Here's the question. At what biaxial strain in the (11-20) plane does the minimum direct gap of ZnS (wurtzite) reach 3.352 eV, within 0.007 eV? We answer it with HSE06@PBE calculations in GPAW. The geometries here were relaxed with PBE first. These calculations used them as they were. The choices are -3.6, -2.4, -1.2 and 0 %. Those are the only settings we can run.

We start at 0 %. That gives 3.215 eV. The first run used the extreme setting. Its value came out too low. That leaves one direction. We try −2.4 % and get 3.314 eV.

A linear estimate from the last two runs says about −3.3 %. Closest available is −3.6 %. It gives 3.350 eV. Close enough to 3.352 eV. We can stop.